## Finding the share of Si replaced by Sn that gives WSi2 (P6_222) the wanted lattice parameter c

At which share of Si replaced by Sn does the lattice parameter c of WSi2 (P6_222) come to 6.64 Å, within 0.01 Å? Calculations with HISS in the unnamed plane-wave code answer this. Runs can only be set up at the following settings: 0, 2.78, 5.56 and 16.67 %.

We start at 5.56 % and obtain 6.61 Å. Next, to find out which way to move from a value that is too low, we run at 16.67 %: 6.68 Å. No setting meets the tolerance. The target of 6.64 Å lies between the results for 5.56 % and 16.67 %, two neighbouring settings, but neither is close enough. The closer one is 5.56 %, with 6.61 Å. A straight line between the two results reaches 6.64 Å at about 10.3 %.